For Pt2Si3 (P6_3/mmc), the biaxial strain in the (0001) plane giving a maximum zone-centre phonon frequency without LO shift of 348 cm⁻¹, with a tolerance of 1 cm⁻¹, was searched for. The calculations were carried out at the MACE-MPA-0 level using MACE. The accessible settings are restricted to -2.25, -1.5, -0.75 and 0 %, and no runs are possible at any other value.

The search was started at 0 %. The result was 326 cm⁻¹. A value below the target was obtained in the first run, which used a setting at one end of the range. The search is therefore continued on the one remaining side, with -1.5 %. The result is 341 cm⁻¹. The last two results, joined by a straight line, place the target at about -2.20 %. At -2.25 %, the nearest setting available, 348 cm⁻¹ was obtained. The target of 348 cm⁻¹ is thus met within the tolerance, and the search is ended after three runs.